## Finding the biaxial strain in the (11-20) plane at which HfWC2 (R-3m) reaches a target mean nearest-neighbour distance

The mean nearest-neighbour distance of HfWC2 (R-3m) depends on the biaxial strain in the (11-20) plane. Using PBE in VASP, we search for the setting that brings it to 2.2327 Å, within 0.0020 Å. Calculations can be carried out only at the following settings: -1.2, 0, +1.2 and +2.4 %.

A first calculation is made at 0 %. The result is 2.2288 Å.
Because the current value is too low and stretching a crystal usually moves its atoms apart, the setting is moved accordingly. The run at +2.4 % gives 2.2395 Å.
A straight line through the last two runs reaches the target at about +0.9 %. The nearest available setting is +1.2 %, which gives 2.2338 Å.
This result lies within the tolerance of the target, and the search ends here.